Using the unnamed code with r2SCAN, we search for the share of Nb replaced by W giving NbO (Pm-3m) a density of states near the Fermi level of 0.412 states/eV per atom, within 0.002 states/eV per atom. Runs can only be done at 0, 4.17, 8.33 and 16.67 %.

At 4.17 %, the first result is 0.407 states/eV per atom. This lies below the target. A second run at 16.67 % sets the direction and gives 0.456 states/eV per atom.

The results at 4.17 % and 16.67 % enclose the target, so 8.33 % comes next and yields 0.413 states/eV per atom. Since this falls within the tolerance, no further run is needed.